Target: a mean nearest-neighbour distance of 2.3960 Å (tolerance 0.0002 Å) for Al3Fe5 (Cmmm), adjusted through the strain along [001] under uniaxial stress. Method: LDA, the unnamed code. The computed settings are restricted to -1.5, -0.75, 0, +0.75 and +1.5 %.

At 0 %, the first calculation yields 2.3929 Å. Because stretching a crystal usually moves its atoms apart and the present value is too low, setting +0.75 % was taken next. It gave 2.3960 Å. This meets the target within the tolerance, so the search terminates.